# Which of the crystals with the half-Heusler structure has the wanted effective electron mass

The question is which of these 10 crystals with the half-Heusler structure has an effective electron mass of 0.390 mₑ, within 0.080 mₑ. The effective electron mass is calculated with LDA in ABINIT 10.8.3, one candidate at a time. For each candidate, the minimum direct gap from earlier calculations is as follows.

| candidate | minimum direct gap (eV) |
|---|---|
| LiAgS | 0.424 |
| TaRuAs | 1.093 |
| VCoSi | 0.942 |
| NbFeBi | 1.325 |
| ZrCoSb | 1.782 |
| ZrCoBi | 1.751 |
| NbFeAs | 1.343 |
| ZrRuTe | 1.202 |
| ZrCoAs | 1.973 |
| ZrCoP | 2.016 |

The choice follows a trend seen in earlier results for crystals with the half-Heusler structure: those with a larger minimum direct gap mostly have a larger effective electron mass as well.

The first candidate is VCoSi, with an effective electron mass of 0.304 mₑ. The result is below the target, so I moved to a crystal with a larger minimum direct gap, namely TaRuAs at 1.093 eV. It gives 0.290 mₑ. This run on TaRuAs did not follow the expected trend, so the minimum direct gap is not the only thing that counts. The search continues. To bring the value up, the next candidate has a larger minimum direct gap: NbFeBi (1.325 eV). The result is 0.319 mₑ. The value is acceptably close to 0.390 mₑ, which makes this crystal the answer.